Which of 8 crystals that contain scandium has a density of states near the Fermi level of 0.552 states/eV per atom, within 0.020 states/eV per atom? Candidates are run in turn with PBE in VASP. Table of volumes per atom for all candidates, taken from earlier calculations:

| candidate | volume per atom (Å³) |
|---|---|
| MgSc2V2Cd (Cmmm) | 19.475 |
| Sc4Al2CuIr (R-3m) | 18.264 |
| ScTaMo2 (P2/m) | 17.495 |
| Sc2BC2 (I4/mmm) | 11.922 |
| Sc2Cu3Ru3C2 (P4mm) | 13.295 |
| Sc3HfN4 (Pm-3m) | 11.492 |
| ScNbB4 (Pmmm) | 9.489 |
| Sc2AlP3 (Immm) | 18.087 |

Earlier results for crystals that contain scandium show that those with a larger volume per atom mostly have a higher density of states near the Fermi level. This guides the choice of candidates. Run 1: Sc2AlP3, 0.131 states/eV per atom. The value falls short of the target. Next is MgSc2V2Cd, which has a larger volume per atom (19.475 Å³). Result: 0.734 states/eV per atom. Fitting a straight line to the last two results gives a volume per atom near 19.056 Å³. Sc4Al2CuIr, with 18.264 Å³, is closest among those left and returns 0.604 states/eV per atom. Result of three runs: the target of 0.552 states/eV per atom was not reached. According to the data collected and the rule used to choose candidates, the wanted crystal should have its volume per atom between 18.087 Å³ and 18.264 Å³. No untried candidate lies in that interval. The nearest value was 0.604 states/eV per atom, for Sc4Al2CuIr.